Calculations with PBEsol in VASP 6.6.1 are used to find out at which biaxial strain in the (100) plane the density of ErNi2Si2 (I4/mmm) equals 7.70 g/cm³, to within 0.02 g/cm³. Calculations are possible at -1.5, 0, +1.5 and +3 %. Settings in between these values are not covered.

The starting point is 0 %, and the result there is 7.81 g/cm³. The next setting follows from the fact that stretching a crystal usually lowers its density. Since the value so far is too high, the run is made at +1.5 %, and the result is 7.69 g/cm³. The search is complete after two runs, because this value is within the tolerance. Interpolating the results gives about +1.38 % as the setting where exactly 7.70 g/cm³ would be reached.